**Matching a prescribed minimum direct gap within a set of crystals of four elements**

Which of 10 crystals of four elements has a minimum direct gap of 1.47 eV, within 0.06 eV? We calculate minimum direct gap for one candidate at a time, at the PBE level with VASP 6.6.1.

Earlier calculations give the mean nearest-neighbour distance of each candidate, as listed below.

```
candidate	structure	mean nearest-neighbour distance (Å)
MgCd2TeSe2	P3m1	2.670
NaBiTeSe	R3m	3.053
Y2AlInN4	Cm	2.180
CsRbSnBr6	F-43m	2.939
Ba2TaBiO6	Amm2	2.170
Zn2Hg2SeS3	P3m1	2.447
Zr2InAgO6	I-42m	2.174
AlGaAu2O4	P-3m1	2.018
LuScAl2O6	P4/mmm	1.982
Li4SiCO6	C2	1.623
```

Within crystals of four elements, previous results link a larger mean nearest-neighbour distance mostly to a smaller minimum direct gap. The next candidate is chosen with this in mind.

1. We begin with Zr2InAgO6, obtaining 1.12 eV.
2. Next is AlGaAu2O4, whose mean nearest-neighbour distance of 2.018 Å is smaller. Its result is 1.81 eV.
3. Next comes Ba2TaBiO6, whose mean nearest-neighbour distance of 2.170 Å is closest to the linear estimate of 2.095 Å. Its result is 1.12 eV.

Combining the completed calculations with the search criterion places the mean nearest-neighbour distance of the sought crystal between 2.018 Å and 2.170 Å. None of the untested candidates lies within this window. Among the crystals computed so far, AlGaAu2O4 came closest, with 1.81 eV.